Looking through crystals that contain cadmium for a set effective hole mass

Which of 11 crystals that contain cadmium has an effective hole mass of 1.306 mₑ, within 0.010 mₑ? The effective hole mass is calculated with r2SCAN in VASP 6.6.1, one candidate at a time. The band gap of every candidate is known from previous calculations. Here they are.

```
candidate            band gap (eV)
CdSnPbS3 (P3m1)               0.66
Cd5Se4S (Imm2)                1.08
CsLuCdSe3 (Cmcm)              2.67
Mg3Zn2Cd3S8 (C2/m)            1.27
Zn4Cd2Se3S3 (Cm)              1.58
CdSnAsP (Cc)                  0.34
Cd4Te3Se (P-43m)              1.01
Mg2ZnCd3Te2Se4 (Cm)           1.32
MgCd4HgSe3S3 (Cm)             1.17
Mg3ZnCd2Se3S3 (Cm)            2.26
CdSiO3 (R32)                  2.36
```

Earlier results for crystals that contain cadmium show a pattern. Those with a larger band gap mostly have a larger effective hole mass. That helps steer the search.

We start with CdSnAsP. The calculation gives 0.080 mₑ.

The result falls short. We turn to a crystal with a larger band gap: CdSiO3, at 2.36 eV. Its result is 1.300 mₑ.

This crystal matches 1.306 mₑ closely enough. The search is over.